## Sc (hcp): setting the density of states near the Fermi level by adjusting the pressure

The aim was a density of states near the Fermi level of 1.91 states/eV per atom for Sc (hcp), within 0.01 states/eV per atom, by adjusting the pressure. All runs were PBE calculations in ABINIT. The calculations can only be run at 0, 1.5, 3 and 6 GPa.

A first calculation at 0 GPa came out at 2.02 states/eV per atom.

The first run used a setting at one end of the range, and its result was too high. That leaves only the settings on one side, so I tried 1.5 GPa next, which gave 1.96 states/eV per atom.

Going by a straight line through the two most recent runs, the target should lie near 2.8 GPa. I used the nearest available setting, 3 GPa, which gave 1.91 states/eV per atom.

That falls within the tolerance, so no further runs were needed.